This section determines, by calculation with PBEsol in GPAW, the biaxial strain in the (100) plane that gives K3NbO8 (I-42m) a density of 2.98 g/cm³ to within 0.01 g/cm³. At settings other than 0, +1.2, +2.4 and +3.6 %, no runs could be done.

Starting at 0 %, one obtains 3.15 g/cm³.

It is known that stretching a crystal usually lowers its density. With the current value too high, the search therefore moves to +2.4 %, where the result is 3.04 g/cm³.

A straight line fitted through the two latest points meets the target near +3.7 %. The closest setting available, +3.6 %, yields 2.99 g/cm³.

This lies within the tolerance, and the search ends after three runs.